The question here is what biaxial strain in its plane brings the mean nearest-neighbour distance of HfTeS (single layer) to 2.6650 Å, to within 0.0008 Å. Calculations with MACE-MPA-0 in MACE answer it. The settings we could run are -1, -0.5, 0, +0.5 and +1 %. Nothing in between was computed.

First run at 0 %: 2.6693 Å.

Stretching a crystal usually moves its atoms apart. Given that the value is too high, −1 % is the sensible next setting, and it gives 2.6612 Å.

A straight line through the last two runs reaches the target at about −0.53 %. The nearest available setting is −0.5 %, which gives 2.6652 Å.

Good enough. The search ends here, after three runs in total.